## Adjusting the volume per atom of IrRu3O8 (C2/m) by varying the biaxial strain in the (001) plane

We look for the biaxial strain in the (001) plane that brings the volume per atom of IrRu3O8 (C2/m) to 10.416 Å³ within 0.008 Å³, calculating with r2SCAN in VASP 6.6.1. The possible settings for a run are limited to -1.5, -0.75, 0, +0.75 and +1.5 %, so the answer has to be found among these values.

Starting at 0 %, the result is 10.507 Å³. So far the result is too high. It is known that stretching a crystal usually gives it more volume. The search therefore continues with −0.75 %, and the calculation returns 10.464 Å³. A straight line through the last two runs reaches the target at about −1.59 %. The nearest available setting is −1.5 %, which gives 10.417 Å³. The deviation from the target is now within the tolerance. The search therefore ends after three runs.